# Selecting a crystal with a prescribed ionisation energy from films with (11-20) faces that contain nitrogen

The task is to identify which of 10 films with (11-20) faces that contain nitrogen reaches an ionisation energy of 6.32 eV within 0.05 eV. Calculations with HSE06@PBE in GPAW treat one candidate at a time. Structural relaxation preceded these calculations and was performed with PBEsol. Earlier calculations provide the band gap for all candidates. These values are collected below.

```
candidate            crystal structure                    film  band gap (eV)
MgSiN2(11-20)                      R3m                   4.6 Å            2.6
AlBAsN(11-20)                      R3m                   6.5 Å            2.0
Al3InN4(11-20)                    P3m1                   4.8 Å            2.3
AlB3N4(11-20)                     P3m1                   5.4 Å            3.7
AlBN2(11-20)                       R3m                   5.7 Å            3.9
InAlN2(11-20)                     P3m1                   6.6 Å            2.2
MgGeN2(11-20)                     R-3m                   8.9 Å            1.8
NaSnN(11-20)                    P6_3mc                   6.6 Å            1.4
Ga3AlN4(11-20)                    P3m1                   4.7 Å            2.7
Al3Ga5In2N10(11-20)                  –  8 Å, In at the surface            2.5
```

Among films with (11-20) faces that contain nitrogen, a larger band gap mostly goes with a higher ionisation energy, according to earlier results. The search makes use of this. The calculation for InAlN2(11-20), taken first, yields 6.20 eV. Too low a value calls for a larger band gap, so Al3InN4(11-20) (2.3 eV) follows. It gives 6.08 eV. The calculation for Al3InN4(11-20) did not bring the result closer to the target, which shows that factors other than the band gap play a part. The search goes on. To raise the value, the next candidate is Al3Ga5In2N10(11-20), with a larger band gap of 2.5 eV. Its result is 6.29 eV. Al3Ga5In2N10(11-20) meets the target with 6.29 eV, after three runs.